### Y2CN2O2 (P-3m1): the shear strain between [11-20] and [1-100] required for a specified mean nearest-neighbour distance

We searched for the shear strain between [11-20] and [1-100] that brought the mean nearest-neighbour distance of Y2CN2O2 (P-3m1) to 1.7894 Å, within 0.0006 Å, using r2SCAN calculations performed with the unnamed code. The grid of settings comprised 0, +2.25, +4.5 and +6.75 % only.

Starting at 0 %, we obtained 1.7972 Å. The starting run was made at the end of the available range, and its value was too high. Only settings on one side were left, and +4.5 % was tried next. It gave 1.7897 Å. This was within the tolerance, and the search ended.